Problem: at which share of W replaced by Ti does the density of W (bcc) reach 12.57 g/cm³, within 0.70 g/cm³? We answer this with PBEsol calculations in VASP. Calculations are available only at the following settings: 0, 25, 50, 75 and 100 %.

To start, we try 0 %, which gives 19.42 g/cm³.

Our first choice was an extreme setting, and it produced a value that is too high. Only one side of the range is left to search. Running 25 % gives 16.03 g/cm³.

Fitting a straight line to the last two results puts the target at roughly 51 %. Running at 50 %, the nearest setting, gives 12.43 g/cm³.

That value lies close enough to the target of 12.57 g/cm³, and the search stops after three runs.